Among 10 crystals of four elements, a crystal with an effective electron mass of 0.04 mₑ is sought, with a tolerance of 0.01 mₑ. Each candidate is calculated in turn, using HSE06 in VASP. The table below lists the band gap for each candidate. The values come from earlier calculations.

| candidate | structure | band gap (eV) |
|---|---|---|
| NaAlCd2Te4 | I-42m | 2.0 |
| Cu2AgPSe4 | I-42m | 1.4 |
| AlHgNO | Pmma | 3.2 |
| AlCd2CuTe4 | I-42m | 1.8 |
| CdHgSeS | P3m1 | 0.8 |
| AlCd2CuSe4 | I-4 | 1.6 |
| InCdAsTe | R3m | 0.4 |
| ZnAlPSe | R3m | 2.9 |
| HfCd4SiO8 | P2/m | 2.7 |
| ZnSiSbAs | C2 | 1.1 |

For crystals of four elements, earlier results link band gap and effective electron mass. Those with a larger band gap mostly have a larger effective electron mass. This relation guides the choice.

The first candidate, Cu2AgPSe4, gives 0.14 mₑ. The result is above the target. The next candidate, CdHgSeS, has a smaller band gap of 0.8 eV and gives 0.08 mₑ. A straight line through the last two points indicates a band gap of about 0.4 eV, and InCdAsTe, whose band gap of 0.4 eV is the nearest among the rest, returns 0.03 mₑ. This value is within the tolerance. The search thus ends after three runs with this crystal.